The target was a band gap of 1.39 eV, within 0.10 eV, among 13 crystals that contain tin. Calculations used PBE0@PBE in GPAW, one candidate at a time. All structures were taken from prior relaxations with PBE.

The mean atomic mass of each candidate was already known and is listed below.

\begin{tabular}{lr}
\hline
candidate & mean atomic mass (u) \\
\hline
Ge2SnTe2S (Cm) & 91.87 \\
SnO2 (R32) & 50.24 \\
SnPbTeSe (R3m) & 133.12 \\
MgSnO3 (cubic perovskite) & 38.20 \\
KAgSnF6 (F-43m) & 42.19 \\
Sr4ZrSn3O12 (P4/m) & 49.49 \\
BaCaSn2O6 (P4/mmm) & 51.08 \\
K4Si7Sn5P12 (Pm) & 47.08 \\
Zn2GeSnS6 (R3) & 51.45 \\
KLiSnN2 (P-4m2) & 38.55 \\
GeSnTeS (R3m) & 87.75 \\
KSiSn2P3 (Pmc2\_1) & 56.79 \\
Mg2SiSnN4 (C2) & 31.43 \\
\hline
\end{tabular}

The choice of candidates followed a trend seen in earlier results for crystals that contain tin: where the mean atomic mass was higher, the band gap was mostly smaller.

For SnPbTeSe, the first candidate, the result was 1.01 eV. Since the value fell short of the target, Ge2SnTe2S was chosen for its lower mean atomic mass of 91.87 u. Its result was 1.45 eV. This crystal met the target, so the search stopped here.